## Which share of Ni replaced by Pd gives the wanted volume per atom for FeCo2Ni5 (Pm)

The volume per atom of FeCo2Ni5 (Pm) should come to 13.17 Å³, within 0.10 Å³. The question is which share of Ni replaced by Pd achieves this. Runs with EAM in LAMMPS are used to find out. Only 0, 40, 60, 80 and 100 % can be used. Other settings are not available for runs.

The search starts at 60 %. The result is 12.73 Å³. The result lies below the target. A second setting is needed to see the trend. At 40 %, the value is 12.22 Å³.

A straight line through the last two runs reaches the target at about 77 %. The nearest available setting is 80 %. It gives 13.21 Å³. That is close enough to 13.17 Å³. No further runs are needed.